Which strain along [1-100] under uniaxial stress gives SiO2 (P6_222) a minimum direct gap of 6.24 eV, within 0.01 eV, is the question here, and calculations with PBE in CP2K settle it. A prior relaxation with PBEsol supplies the crystal structures for these calculations. Only the settings 0, +1.5, +3 and +4.5 % enter the calculations, so the answer must come from among them.

At 0 %, the first calculation yields 6.29 eV.

With the first run at the edge of the range and its value too high, every remaining candidate lies on one side. The search turns to +1.5 % and obtains 6.28 eV.

Still short of the target after a step in the right direction, the search proceeds to +4.5 % and finds 6.17 eV.

A straight line through the last two runs reaches the target at about +2.6 %. The nearest available setting is +3 %, and it gives 6.24 eV.

With this result inside the tolerance, the search concludes.